The search seeks, among 11 crystals of four elements, one with a volume per atom of 27.3 Å³ to within 0.6 Å³, calculating each candidate in turn with rev-vdW-DF2 in CP2K.

The table lists the known mean atomic mass of every candidate.

| candidate | structure | mean atomic mass (u) |
|---|---|---|
| NaCu3Ru2S6 | C2/m | 50.7 |
| WMoBi2I2 | P-6m2 | 158.6 |
| Ta2TeSe2S | P3m1 | 113.3 |
| Si2Ge3SnN8 | Pm | 36.1 |
| Zn2Cd2SeS3 | P3m1 | 66.3 |
| Ta2MoCN2 | Amm2 | 83.0 |
| LiGaSeS | I2_12_12_1 | 46.9 |
| HfReTe2S2 | P3m1 | 114.0 |
| TiW3Se2S6 | Imm2 | 79.1 |
| Ta2Si4GeC5 | P3m1 | 50.6 |
| YNbTe2Se2 | P-6m2 | 99.2 |

In earlier results for crystals of four elements, those with a higher mean atomic mass mostly showed a larger volume per atom. Candidates are chosen with this in mind.

The first candidate, NaCu3Ru2S6, gives a volume per atom of 19.8 Å³.

Too low, so the search turns to a higher mean atomic mass, choosing YNbTe2Se2 (99.2 u), which gives 27.9 Å³.

This crystal is therefore the one sought, and the search ends.